At which share of Hf replaced by Nb does the lattice parameter a of ZrHfZn2 (P4mm) reach 4.1622 Å, within 0.0200 Å? Calculations with SevenNet-0 in SevenNet are used to answer this question. Calculations are available only at the following settings: 0, 33.3, 66.7 and 100 %.

At 0 %, the starting point, the calculation returns 4.4723 Å. With the extreme setting of the first run giving too high a result, every remaining candidate lay on a single side of it. Of these, 33.3 % was tried next, and the calculation returned 4.3953 Å. The step helped but fell short, so the setting is pushed on to 100 %, giving 4.1718 Å. The search is complete after three runs: at 100 % the value is 4.1718 Å, within the tolerance.